The aim was a volume per atom of 17.972 Å³ for AlCuS2 (I-42d), within 0.070 Å³, by adjusting the biaxial strain in the (110) plane. All runs were HSE06 calculations in the unnamed plane-wave code. Bear in mind that the only settings available for runs are -3, -1.5, 0, +1.5 and +3 %.

A first calculation at 0 % came out at 18.675 Å³. Because stretching a crystal usually gives it more volume, a value that is too high tells you which side of the range to search. I therefore went to −1.5 % and got 18.340 Å³.

A straight line through the last two runs reaches the target at about −3.1 %. The nearest available setting is −3 %, which gave 18.017 Å³. That falls within the tolerance, so no further runs were needed.